# Search among point defects in crystals that contain niobium for a target defect formation energy

We look for a crystal among 13 point defects in crystals that contain niobium with a defect formation energy of 1.2 eV, to within 0.3 eV. Each run covers one candidate, with PBE in VASP. The table lists the outward shift of the neighbours of each candidate as obtained in earlier calculations.

```json
[
  {"candidate": "TaNbP2O10", "crystal structure": "P4mm", "defect": "O vacancy (site 3 of 4), cell of 27 atoms", "mean outward shift of neighbours (Å)": 0.211},
  {"candidate": "Nb2WCN2", "crystal structure": "P3m1", "defect": "Nb vacancy (next to 6 N), cell of 23 atoms", "mean outward shift of neighbours (Å)": 0.083},
  {"candidate": "ZrNbFe4", "crystal structure": "F-43m", "defect": "Nb-on-Fe antisite, cell of 24 atoms", "mean outward shift of neighbours (Å)": 0.057},
  {"candidate": "K2NaNb3O9", "crystal structure": "P3m1", "defect": "O vacancy (site 3 of 3), cell of 29 atoms", "mean outward shift of neighbours (Å)": 0.319},
  {"candidate": "Ta2NbC3", "crystal structure": "P-3m1", "defect": "Nb vacancy, cell of 23 atoms", "mean outward shift of neighbours (Å)": 0.032},
  {"candidate": "ZrNb3B8", "crystal structure": "P6/mmm", "defect": "Zr-on-Nb antisite, cell of 24 atoms", "mean outward shift of neighbours (Å)": 0.016},
  {"candidate": "Na2TaNbO6", "crystal structure": "R-3", "defect": "Na-on-Nb antisite, cell of 40 atoms", "mean outward shift of neighbours (Å)": 0.160},
  {"candidate": "TaNb5N6", "crystal structure": "Pmm2", "defect": "Ta-on-Nb antisite (site 1 of 3), cell of 24 atoms", "mean outward shift of neighbours (Å)": -0.009},
  {"candidate": "TaNbVN3", "crystal structure": "P3m1", "defect": "Ta vacancy, cell of 23 atoms", "mean outward shift of neighbours (Å)": 0.072},
  {"candidate": "NbW2CN2", "crystal structure": "P3m1", "defect": "W vacancy (next to 3 C and 3 N), cell of 23 atoms", "mean outward shift of neighbours (Å)": 0.062},
  {"candidate": "Li2TaNbO6", "crystal structure": "R3", "defect": "Ta-on-Nb antisite, cell of 40 atoms", "mean outward shift of neighbours (Å)": 0.001},
  {"candidate": "Nb2O5", "crystal structure": "C2/c", "defect": "O vacancy (next to 2 Nb), cell of 27 atoms", "mean outward shift of neighbours (Å)": 0.230},
  {"candidate": "Mg4NbAlO8", "crystal structure": "I-4", "defect": "Mg vacancy, cell of 27 atoms", "mean outward shift of neighbours (Å)": 0.274}
]
```

In earlier results for point defects in crystals that contain niobium, the defect formation energy is mostly higher where the outward shift of the neighbours is larger. This is used to pick candidates.

We start with the Ta-on-Nb antisite in Li2TaNbO6. Its defect formation energy comes out as -0.6 eV.

Below target. The next candidate, the Nb-on-Fe antisite in ZrNbFe4, has a larger outward shift of the neighbours of 0.057 Å and gives 0.8 eV.

A straight line through the last two results puts the target at an outward shift of the neighbours of about 0.073 Å. Of the remaining candidates, the Ta vacancy in TaNbVN3 comes nearest (0.072 Å) and gives 3.5 eV.

The result is above the target, so the next candidate has a smaller outward shift of the neighbours. The W vacancy in NbW2CN2, at 0.062 Å, gives 2.6 eV.

With all four runs done, the search has not reached its target of 1.2 eV. The outward shift of the neighbours sought should fall between 0.057 Å and 0.062 Å, as the results and the search rule indicate, but the untried candidates all lie outside that range. The closest value, 0.8 eV, belongs to the Nb-on-Fe antisite in ZrNbFe4.